The aim is to find the biaxial strain in its plane at which the electron affinity of MgCdCl4 (single layer) reaches 3.43 eV, within 0.01 eV. This is determined by calculations with PBEsol in SIESTA 5.4.2. Runs can be carried out at -0.75, 0, +0.75 and +1.5 % and at no other settings.

The first setting tested was 0 %, giving 3.34 eV.

The value falls short of the target, and with a single point the direction of change is unknown. A second calculation at +0.75 % gave 3.38 eV.

A linear estimate from the last two results places the target near +1.69 %. The closest available setting is +1.5 %, which gave 3.43 eV.

The required value of 3.43 eV is reproduced within the tolerance. No further settings were tried.

The sequence of runs is reproduced in the table that follows.

```json
[
  {"strain (%)": 0, "electron affinity (eV)": 3.34},
  {"strain (%)": 0.75, "electron affinity (eV)": 3.38},
  {"strain (%)": 1.5, "electron affinity (eV)": 3.43}
]
```